### On the strain along [100] under uniaxial stress required for a prescribed mean nearest-neighbour distance of NaMgBO3 (C2/c)

At which strain along [100] under uniaxial stress does the mean nearest-neighbour distance of NaMgBO3 (C2/c) attain 1.697 Å, within a tolerance of 0.001 Å? This question is addressed by CHGNet 0.3.0 calculations in the chgnet package. Calculations could be carried out only at -1, -0.5, 0, +0.5 and +1 %.

A first calculation is made at 0 %, giving 1.695 Å.

The value obtained so far is too low. Since stretching a crystal usually moves its atoms apart, the next run used +0.5 %, which gave 1.697 Å.

The result agrees with the target of 1.697 Å within the tolerance, which concludes the search.